Finding the biaxial strain in the (001) plane that gives BaSr2Ti3O9 (P4/mmm) the wanted mean nearest-neighbour distance

Task: find the biaxial strain in the (001) plane at which the mean nearest-neighbour distance of BaSr2Ti3O9 (P4/mmm) reaches 2.1347 Å, within 0.0010 Å. Calculations use PET-OMat-S in UPET. The calculations cover -1.6, -0.8, 0, +0.8 and +1.6 %. No other settings are available.

First run, at 0 %: 2.1397 Å. The last result was too high. The next step follows because stretching a crystal usually moves its atoms apart. It is -0.8 %, which gives 2.1353 Å. The target was 2.1347 Å. This result is within the tolerance, so the search stops.